We look for the pressure that brings the lattice parameter a of CoNiRuSi6 (Imm2) to 3.71 Å (tolerance 0.01 Å), using PBE in CP2K 2026.2. Runs are possible only at 0, 4, 8 and 16 GPa.

At 0 GPa, the first result is 3.82 Å. Because pressure usually shortens the lattice parameters, a value that is too high calls for a step toward 8 GPa. That run yields 3.76 Å. A straight line through the last two results puts the target at roughly 14.7 GPa. At 16 GPa, the nearest setting available, the value is 3.71 Å. The result is close enough to the target of 3.71 Å. The search stops here.